Identifying a crystal with a given density among crystals of two elements

The task is to find, among 10 crystals of two elements, a crystal whose density is 1.965 g/cm³, within 0.200 g/cm³. Each candidate is calculated in turn with r2SCAN+D4 as implemented in the unnamed plane-wave code.

Each candidate's mean atomic mass is available beforehand and is shown below.

```
candidate            mean atomic mass (u)
MgO (wurtzite)                         20
ZnS (zinc blende)                      49
Li2O (antifluorite)                    10
SiSe2 (C222_1)                         62
Ca3N2 (R-3c)                           30
ZnS (wurtzite)                         49
In2O3 (P-3m1)                          56
ZnS (P6_3mc)                           49
AlN (P6_3/mmc)                         20
Sb2O3 (P-3m1)                          58
```

Among crystals of two elements, a higher mean atomic mass has mostly gone together with a higher density in earlier results, and the choice of candidates is guided by this. Starting with ZnS (zinc blende), we obtain a density of 4.179 g/cm³. With the result above the target, we continue with Ca3N2, whose mean atomic mass is lower at 30 u. It gives 2.742 g/cm³. Since the result is too high, the next candidate should have a lower mean atomic mass. We choose MgO, with 20 u, and obtain 2.861 g/cm³. With MgO, the value moves away from the target rather than toward it, showing that the mean atomic mass is not the only factor. The search goes on. With the result above the target, we continue with Li2O, whose mean atomic mass is lower at 10 u. It gives 2.092 g/cm³. Li2O meets the target with 2.092 g/cm³, after four runs.